# Which of the crystals of space group P2 has the wanted band gap

The task is to find, among 10 crystals of space group P2, one whose band gap is 1.02 eV within 0.10 eV. The band gap comes from PBE calculations in GPAW, run for one candidate at a time.

The mean nearest-neighbour distance of each candidate is already known from earlier calculations:

| candidate | mean nearest-neighbour distance (Å) |
|---|---|
| Zr3WSi5Ge3 | 2.6492 |
| SiGe3O8 | 1.8469 |
| GaGeBiTe4 | 2.7779 |
| TaVTe4Se4 | 2.7026 |
| CaHfTa2O8 | 1.9859 |
| HfSiGeS6 | 2.2041 |
| SiGe2SnO8 | 1.8573 |
| GeBiSbTe4 | 2.8841 |
| SiSnSe4 | 2.3887 |
| ZrHf2TiO8 | 2.0229 |

Earlier results for crystals of space group P2 show that those with a larger mean nearest-neighbour distance mostly have a smaller band gap. That guides the choice of the next candidate.

I started with Zr3WSi5Ge3 and got a band gap of 0.00 eV. That is too low, so the next pick has a smaller mean nearest-neighbour distance: SiSnSe4, with 2.3887 Å. It gives 0.96 eV. The value is acceptably close to 1.02 eV, which makes this crystal the answer.